In this example we ask at which biaxial strain in the (001) plane the strain normal to the plane of FeN (zinc blende) reaches 3.6 %, within 0.3 %. We answer the question with calculations using r2SCAN in VASP. Only the settings -2.4, -1.2, +1.2 and +2.4 % are available for the calculations.

At +1.2 %, the calculated value is -1.6 %. Our result is too low, and we use what is known to decide the next step. As a crystal that is stretched in a plane usually gets thinner across it, the appropriate setting is -1.2 %. With it we obtain 1.6 %. Assuming a straight line through the two most recent points, we expect the target at about -2.7 %. The run at -2.4 %, the nearest available setting, gives 3.4 %. Since this value is close enough to the target of 3.6 %, the search is complete. It took three runs.

All of the calculations described above are gathered below, listed in the order in which they were made.

\begin{tabular}{lr}
\hline
strain (\%) & normal strain (\%) \\
\hline
1.2 & -1.6 \\
-1.2 & 1.6 \\
-2.4 & 3.4 \\
\hline
\end{tabular}